Here is the search for a minimum direct gap of 4.137 eV, within 0.100 eV, among 10 sheets that contain yttrium. Each candidate was calculated in turn with PBE+D3(BJ) in GPAW. From calculations done before, the mean nearest-neighbour distance of each candidate is as follows:

```
candidate	form	mean nearest-neighbour distance (Å)
YScCl6	2 layers	2.512
YSbI6	2 layers	3.021
YBiTe3	single layer	3.037
YBi2SbS6	single layer	2.671
Y2Se3	3 layers	2.789
YBiSe2S	single layer	2.786
YIO	2 layers	2.610
YCl3	single layer	2.640
Y2Te2Se	single layer	2.962
YBr3	2 layers	2.794
```

Among sheets that contain yttrium, a larger mean nearest-neighbour distance has mostly gone with a smaller minimum direct gap in earlier results. That steered which candidate I picked next.

First up was Y2Te2Se, with a result of 1.481 eV.

Too low, so I picked YIO, whose mean nearest-neighbour distance of 2.610 Å is smaller. Its result was 3.780 eV.

A straight line through the last two results puts the target at a mean nearest-neighbour distance of about 2.555 Å. Of the candidates left, YScCl6 comes nearest (2.512 Å), and it gave 4.126 eV.

That matches the target of 4.137 eV, so the search among the crystals ended here after three runs.